# Choice of share of Hg replaced by Mg for a set lattice parameter c of CdHgTeS (P3m1)

Which share of Hg replaced by Mg gives CdHgTeS (P3m1) a lattice parameter c of 14.12 Å? The tolerance is 0.01 Å. Runs with PET-OMat-S+D3(BJ) in UPET 0.3.1 settle this. The permitted settings are 0, 16.7, 50, 83.3 and 100 %. Runs at other settings are not possible.

Run one is at 16.7 %. It gives 14.35 Å. The result is too high. A second point is needed to find the direction. At 50 % the value is 14.22 Å. A linear estimate from the last two runs puts the target near 76 %. The run is made at 83.3 %, the closest setting. The result is 14.18 Å. The last step fell short. Going on to 100 % gives 14.13 Å. This lies within the tolerance, and the search ends.